# Finding the pressure at which Ga2O3 (C2/m) reaches a chosen density

Using SIESTA and PBEsol, we look for the pressure at which the calculated density of Ga2O3 (C2/m) equals 6.039 g/cm³, allowing a deviation of 0.010 g/cm³. Only 0, 1.5, 3 and 6 GPa are available as settings for the runs, and any answer must be chosen from among them.

The first calculation, at 0 GPa, yields 5.830 g/cm³. Our current result is too low, and we know that pressure raises the density. This tells us which side of the range to search, and the next run, with 3 GPa, gives 5.939 g/cm³.

If we draw a straight line through the two most recent results, it meets the target near 5.8 GPa. We therefore run at 6 GPa, the closest setting we can use, and get 6.044 g/cm³. This result is within the tolerance, which completes the search.